We want the share of Fe replaced by Al at which the net spin moment per atom of FeCo (CsCl type) reaches 0.85 μB, within 0.10 μB. PBE calculations in VASP answer this. Our data set gives results at 0, 25, 50 and 75 % only.

At 25 % the calculation gives 1.76 μB. The value is too high. One run does not show which way to go, so we try 75 %. It gives 0.62 μB. The results at 25 % and 75 % bracket the target. The next run, at 50 %, lies between them and yields 1.22 μB. Two neighbouring settings, 50 % and 75 %, enclose the target of 0.85 μB. Still, both results miss the tolerance, and no setting lies between them. We take 75 % as the closest, at 0.62 μB. The straight-line estimate for the target is about 65 %.